This section describes how I searched 9 crystals that contain tungsten for a density of states near the Fermi level of 0.463 states/eV per atom (within 0.020 states/eV per atom), computing the density of states near the Fermi level for each candidate in turn with PBE in FLEUR. All calculations used structures that had previously been relaxed with LDA. Each candidate's mean atomic mass is known in advance, as shown in the table below.

```
candidate  structure  mean atomic mass (u)
CoWSi         P3_112                 90.29
TaNbW2CN3       P4mm                 86.95
TiTaW2Si4       Pmm2                 88.60
TaW             Cmmm                182.39
AlCoW         P3_112                 89.92
CoWGe         P3_112                105.13
TaCuRh3W         R3m                122.84
TiWSi4          C2/m                 57.34
HfNb2WN4        P2/m                 75.52
```

Earlier results for crystals that contain tungsten show that those with a higher mean atomic mass mostly have a higher density of states near the Fermi level. I used this to guide the choice of the next candidate.

1. The density of states near the Fermi level of TaW, the first candidate, is 0.678 states/eV per atom.
2. Because this is too high, I picked TaCuRh3W next, with a lower mean atomic mass (122.84 u). The calculation yields 1.053 states/eV per atom.
3. Against the rule of thumb, TaCuRh3W moved the result away from the target. The mean atomic mass evidently does not determine the outcome alone, and the search continued. Since the result exceeds the target, the next candidate has a lower mean atomic mass. I took TiWSi4 (57.34 u) and obtained 0.312 states/eV per atom.
4. Drawing a straight line through the two most recent results gives a mean atomic mass of roughly 70.69 u. I therefore calculated HfNb2WN4 (75.52 u), the nearest candidate left, and obtained 0.454 states/eV per atom.

With this result, the crystal meets the target value 0.463 states/eV per atom, and no further candidates were needed.